In this exercise we look for the pressure at which BaO (rock salt) has a volume per atom of 19.57 Å³, within 0.09 Å³. The calculations are done with PET-OMAD-S+D3(BJ) in UPET 0.3.1. The setting cannot be varied freely here, because results can be obtained at 0, 2, 4 and 8 GPa and at no other values.

At 8 GPa, the starting point, the result is 18.65 Å³. So far the value is too low. Since pressure lowers the volume per atom, the next setting should lie on the side that corrects this, and we therefore try 4 GPa, which gives 19.39 Å³.

The value moved the right way, though not far enough. A run further on, at 2 GPa, gives 19.82 Å³. The target of 19.57 Å³ falls between the results for 2 GPa and 4 GPa, two neighbouring settings, and neither of these results lies within the tolerance. The nearer is 4 GPa, at 19.39 Å³. If the result changed linearly between the two settings, the target would be reached at about 3.2 GPa.